Setting the thickness of a hydrogen-capped film with (001) faces so that Si (diamond) has the required minimum direct gap

Find the thickness of a hydrogen-capped film with (001) faces that brings the minimum direct gap of Si (diamond) to 1.13 eV within 0.06 eV. Calculations use PBE in CP2K. Calculations can only be run at the following settings: 4.1, 9.6, 15 and 20.5 Å.

We start at 20.5 Å and obtain 1.00 eV. Since the first run was already at an end of the range and came out too low, all remaining settings lie on one side. 9.6 Å is next and gives 1.49 eV.

The target lies between the results at 9.6 Å and 20.5 Å, so we try 15 Å, in between. It gives 1.16 eV. The result agrees with the target of 1.13 eV within the tolerance, so no further runs are needed.